The question here is which of 16 crystals of space group R3m has a density of 8.606 g/cm³, within 0.100 g/cm³. The density is calculated with PBE+rVV10L in VASP, one candidate at a time.

For all candidates the mean atomic mass is already known. It is listed here.

| candidate | mean atomic mass (u) |
|---|---|
| WS2 | 83 |
| BiSbTe3 | 143 |
| SiPbP2 | 74 |
| GaAlAs2 | 62 |
| AlBAsN | 32 |
| ZnGeAs2 | 72 |
| InBSbP | 70 |
| GaAlP2 | 40 |
| GeBi2Te2Se2 | 129 |
| MoTeS | 85 |
| MoS2 | 53 |
| In2SbAs | 107 |
| HfSiGe4N8 | 44 |
| Ge4SnSeS4 | 62 |
| Bi5Sb3 | 176 |
| SrTiO3 | 37 |

The choice is guided by what earlier results show for crystals of space group R3m: where the mean atomic mass is higher, the density is mostly higher as well.

The search begins with HfSiGe4N8, and the result is 6.818 g/cm³. Too low. Moving to a higher mean atomic mass, the search takes MoTeS, at 85 u, which returns 6.606 g/cm³. The rule of thumb fails for MoTeS, whose result lies further from the target. So the mean atomic mass is not the only thing that counts. We continue the search. Since the value falls short of the target, BiSbTe3 was taken next because of its higher mean atomic mass of 143 u. The result is 7.036 g/cm³. Since the value falls short of the target, Bi5Sb3 was taken next because of its higher mean atomic mass of 176 u. The result is 8.581 g/cm³. This is the crystal we were looking for, and the search ends here.